**Screening crystals that contain niobium for a target formation energy**

Among 10 crystals that contain niobium, one is wanted with a formation energy of -3.13 eV/atom, give or take 0.10 eV/atom. The formation energy comes from LDA calculations in Quantum ESPRESSO, run for one candidate at a time.

Here are the candidates together with their mean nearest-neighbour distance, as found in earlier calculations.

```
candidate  structure  mean nearest-neighbour distance (Å)
TaNbB2O8       I-4m2                               1.5535
Nb6IrSn         Pm-3                               2.5902
Nb4VN5         P-6m2                               2.1625
NbBrN          P-3m1                               2.3023
Sr2ScNbO6       Amm2                               2.0791
LiNbO3           R-3                               1.9241
NbCrGe          P3m1                               2.4977
TaNbSi2         Pmmm                               2.5641
NbRuO4          Cmmm                               1.9804
LiNbFeO4        Imma                               1.9763
```

The choice here is guided by earlier results for crystals that contain niobium, where a larger mean nearest-neighbour distance has mostly come with a higher formation energy.

1. Starting with LiNbO3, the calculation gives -2.88 eV/atom.
2. Too high. Moving to a smaller mean nearest-neighbour distance, the next choice is TaNbB2O8 (1.5535 Å), which yields -3.06 eV/atom.

This is the crystal that was being looked for, so the search ends here.